## Finding the strain along [11-20] under uniaxial stress at which MoP (WC type) reaches a target Fermi velocity

We want the strain along [11-20] under uniaxial stress at which MoP (WC type) has a Fermi velocity of 5.93 ×10⁵ m/s. A tolerance of 0.01 ×10⁵ m/s is allowed. The runs use PBE in ABINIT 10.8.3. Runs are possible only at -0.8, 0, +0.8 and +1.6 %.

The first run is at 0 %. It gives 6.03 ×10⁵ m/s.

The result lies above the target. To see which way to move, we run at +1.6 %. The value there is 5.83 ×10⁵ m/s.

The linear estimate from the last two runs is about +0.80 %. We take +0.8 %, the closest available setting. The result is 5.93 ×10⁵ m/s.

That is close enough to 5.93 ×10⁵ m/s. We stop here.

The table lists all runs described above, in the order they were made.

| strain (%) | mean Fermi velocity (×10⁵ m/s) |
|---|---|
| 0 | 6.03 |
| 1.6 | 5.83 |
| 0.8 | 5.93 |